## Determination of the biaxial strain in the (0001) plane that gave CuSn (NiAs type) the wanted phonon-limited resistivity at 300 K

The objective was a phonon-limited resistivity at 300 K of 5.49 μΩ cm (tolerance 0.06 μΩ cm) for CuSn (NiAs type), adjusted through the biaxial strain in the (0001) plane. Runs were done in the unnamed code with PBEsol. Runs were restricted to -2.4, -1.2, 0, +1.2 and +2.4 %.

The search started at +2.4 %, which gave 6.43 μΩ cm. The search started from an end setting, where the value was found to be too high. This left settings on one side only. +1.2 % followed and yielded 5.89 μΩ cm. By linear estimate from the two latest runs, the target lay near +0.3 %. The next run used 0 % and gave 5.48 μΩ cm. The tolerance was met, and the search ended here.